## Setting the biaxial strain in the (110) plane for a given volume per atom of Ba2NbRuO6 (P4/mmm)

For Ba2NbRuO6 (P4/mmm), the biaxial strain in the (110) plane is to be found at which the volume per atom comes to 14.348 Å³, with a tolerance of 0.040 Å³. The runs are done with SevenNet-l3i5 in SevenNet. Runs can be performed at the following settings only: -1.5, 0, +1.5 and +3 %.

The search is started at 0 %, where 13.884 Å³ results. It is known that stretching a crystal usually gives it more volume. With the current value too low, the search was therefore moved to +1.5 %, which gave 14.121 Å³.

Linear estimation from the last two runs points to about +2.9 %, so +3 % is used as the nearest setting. This yields 14.361 Å³. This result is accepted, as it falls within the tolerance of the target. The search required three runs.